A target shear modulus among crystals that contain tantalum

Among 11 crystals that contain tantalum, the aim is to find one with a shear modulus of 214 GPa, within 5 GPa. The shear modulus is calculated with PET-OMat-S in UPET, one candidate at a time. Earlier calculations give the formation energy of each candidate. The values are listed below.

```
candidate,structure,formation energy (eV/atom)
TiTa2C2,R-3m,-0.759
Ta6Al7,R-3m,-0.249
HfTa3Al2C2,P3m1,-0.604
Ti2Ta2Si3Ge,Pm,-0.348
TaNiSi,half-Heusler,-0.334
TaNbN,P4/nmm,-0.717
Ta2NbN3,P-6,-1.145
TiTa4Al18W,Cmmm,-0.304
TiTaW2,P4mm,-0.019
Ta2Nb2VN5,P-6m2,-1.151
Ta4CN2,I-4m2,-0.863
```

Earlier work on crystals that contain tantalum links the formation energy to the shear modulus inversely. Where the formation energy is higher, the shear modulus mostly falls. This guides the selection.

For the first candidate, Ta2NbN3, the shear modulus is 175 GPa. Since the result is too low, a candidate with a lower formation energy is chosen. Ta2Nb2VN5 has a formation energy of -1.151 eV/atom and gives 211 GPa. This is the crystal that was looked for. No further candidate needs to be examined.